The aim is an in-plane stress of -4.96 GPa for AlCuO2 (R-3m), within 0.70 GPa, and the setting to vary is the biaxial strain in the (0001) plane. Each run is an r2SCAN calculation in VASP. I can only run the calculation at -1.6, -0.8, +0.8 and +1.6 %, so I will restrict the search to these settings.

Starting at +0.8 %, I find 2.90 GPa. The value so far is too high. Since more stretching needs more tensile stress, I move to -1.6 %, which gives -6.54 GPa.

Since the results at -1.6 % and +0.8 % bracket the target, the next run is at -0.8 %, between them. This gives -3.17 GPa. The target -4.96 GPa lies between the results for -1.6 % and -0.8 %, which are neighbouring settings, but neither is close enough. The nearer of the two is -1.6 %, with -6.54 GPa. A straight line between them would reach the target at about -1.22 %.

The next table gathers the runs described so far, listed in the order I ran them.

```
strain (%)  in-plane stress (GPa)
0.8                          2.90
-1.6                        -6.54
-0.8                        -3.17
```